### Locating a crystal with a set minimum direct gap among crystals that contain lanthanum

The minimum direct gap of 12 crystals that contain lanthanum is calculated one candidate at a time, with PBEsol in VASP, until one reaches 4.688 eV within 0.090 eV. For each candidate, the mean nearest-neighbour distance from earlier calculations is:

```
candidate,mean nearest-neighbour distance (Å)
LaLuAl2O6 (P-3m1),1.941
Sr2LaTaO6 (Pmm2),2.095
La2ScGaO6 (Fm-3m),2.109
La3Ti2N3O4 (I-4m2),2.132
LaLuSi2O7 (C2),1.752
La3BePS4 (P-43m),2.448
LaTaO4 (P2_1/c),2.030
La3TaO7 (C222_1),2.152
La8Se3N4O3 (Pm),2.454
La2YScO6 (Amm2),2.195
NaLaHfTiO6 (F-43m),2.115
LaNbO4 (Cmmm),2.044
```

Among crystals that contain lanthanum, those with a larger mean nearest-neighbour distance have mostly had a smaller minimum direct gap in earlier results, and the search uses this.

1. The search starts with La3BePS4, which gives 1.534 eV.
2. The value falls short of the target, so the next candidate has a smaller mean nearest-neighbour distance. LaLuAl2O6, at 1.941 Å, gives 3.632 eV.
3. The result lies below the target, so LaLuSi2O7 is tried next, as its mean nearest-neighbour distance is smaller (1.752 Å). It gives 4.648 eV.

The result is within the tolerance. This crystal is the one sought, found after three runs.